### Finding a crystal with a chosen band gap among crystals of space group Cm

We look for a crystal with a band gap of 0.26 eV, give or take 0.06 eV, among 10 crystals of space group Cm. Each candidate is calculated in turn with RPBE in GPAW. Before these calculations, the structures were relaxed with a different method, LDA.

We start from the known mean atomic mass of each candidate, listed here.

```json
[
  {"candidate": "AlGa6InAs6P2", "mean atomic mass (u)": 66.98},
  {"candidate": "TaWMoAsP2", "mean atomic mass (u)": 99.60},
  {"candidate": "Ta2W2Mo2As5P", "mean atomic mass (u)": 110.59},
  {"candidate": "AlGa3P4", "mean atomic mass (u)": 45.01},
  {"candidate": "Ga3AlAs4", "mean atomic mass (u)": 66.98},
  {"candidate": "BaTaNb2O6", "mean atomic mass (u)": 60.01},
  {"candidate": "TaWMoAs2P", "mean atomic mass (u)": 106.93},
  {"candidate": "Ga3AlN4", "mean atomic mass (u)": 36.52},
  {"candidate": "Ga3B3Sb5As", "mean atomic mass (u)": 77.11},
  {"candidate": "Al2Ga3BSb5As", "mean atomic mass (u)": 79.81}
]
```

In crystals of space group Cm, as earlier results show, the band gap mostly decreases as the mean atomic mass becomes higher. This served as our guide in the search.

We start with TaWMoAs2P, which gives 0.00 eV.

Since the value is too low, the next choice is TaWMoAsP2, with a lower mean atomic mass of 99.60 u. Its result is 0.00 eV.

The last result falls short, so we go to Al2Ga3BSb5As, where the mean atomic mass is lower (79.81 u). The calculation gives 0.25 eV.

This crystal is the one the search was after. Finding it took three runs in total.